Which biaxial strain in the (001) plane brings the band gap of SrTaNO2 (I4/mcm) to 1.026 eV, within 0.030 eV? Calculations with PBEsol, carried out in SIESTA, settle this. Only the settings -2.4, -1.2, 0, +1.2 and +2.4 % can be computed.

The first run, at +1.2 %, gives 0.635 eV. The result lies below the target. A single run cannot reveal the trend, so the next run is at +2.4 %. The value there is 0.513 eV. By a linear estimate, the target lies at about −2.6 %. The closest setting we can use is −2.4 %, which gives 1.018 eV. With this result the target is met within the tolerance. In total the search took three runs.